At which biaxial strain in the (001) plane does the band gap of AlGa2N3 (Cm) come to 2.602 eV, within 0.010 eV? Calculations with PBEsol in ABINIT give the answer. Keep in mind that runs exist for -1.5, -0.75, 0, +0.75 and +1.5 % only.

Starting at 0 %, we obtain 2.555 eV.
This value is too low. With only one run we cannot tell in which direction to move, so we try −0.75 % next and get 2.598 eV.
The result lies within the tolerance, and no further runs are needed.